Which of the crystals that contain indium has the wanted Debye temperature

Among 9 crystals that contain indium, we look for a Debye temperature of 378.34 K within 10.00 K. Candidates are run one after another, with PBEsol in VASP. We already have the mean atomic mass for each crystal, listed below.

| candidate | structure | mean atomic mass (u) |
|---|---|---|
| Y3InP4 | Pm-3m | 63 |
| Ga2InP3 | I-4m2 | 58 |
| AlIn2Sb3 | I-4m2 | 104 |
| Li2GaInO4 | P2/m | 33 |
| Al2InSbP2 | Cm | 59 |
| Al3InSb2As2 | Amm2 | 74 |
| Y2InN3 | P-3m1 | 56 |
| In2NiCu2Au | P3m1 | 102 |
| Ga2In2SbAs3 | R3m | 89 |

For crystals that contain indium, those with a higher mean atomic mass mostly have a lower Debye temperature. We use this to choose the next candidate.

The first candidate is Ga2In2SbAs3. Its Debye temperature comes out as 254.67 K. This is too low, so we pick a crystal with a lower mean atomic mass: Y3InP4, at 63 u. It gives 377.31 K. That matches 378.34 K. The search ends after two runs.